The task is to find, among 10 crystals of two elements, a crystal with a phonon-limited resistivity at 300 K of 9.5 μΩ cm, to within 0.3 μΩ cm, calculating one candidate at a time with r2SCAN in the unnamed code. Here is the Fermi velocity for each candidate, taken from earlier calculations:

| candidate | mean Fermi velocity (×10⁵ m/s) |
|---|---|
| Pt3Rh (Cmmm) | 3.413 |
| LiZn (Fd-3m) | 10.663 |
| Al2Ru (P4/mmm) | 8.709 |
| V2Sn (I4/mmm) | 3.391 |
| Al2Au (antifluorite) | 11.233 |
| Au3Pd (Pmm2) | 9.439 |
| InAg3 (P-3m1) | 11.267 |
| PtRu (P4/nmm) | 5.652 |
| Cu2Rh (Immm) | 3.186 |
| SnAs (I4mm) | 14.003 |

We lean on earlier results for crystals of two elements here, which show that those with a higher Fermi velocity mostly have a lower phonon-limited resistivity at 300 K.

First up is LiZn, which gives 7.3 μΩ cm. Since that is too low, Au3Pd, with a lower Fermi velocity of 9.439 ×10⁵ m/s, is next. Result: 3.4 μΩ cm. Contrary to the rule of thumb, Au3Pd ends up further from the target. Clearly more than the Fermi velocity matters, but the search continues. Since that is too low, PtRu, with a lower Fermi velocity of 5.652 ×10⁵ m/s, is next. Result: 9.3 μΩ cm. With that result, close to 9.5 μΩ cm, this crystal is the one the search was looking for.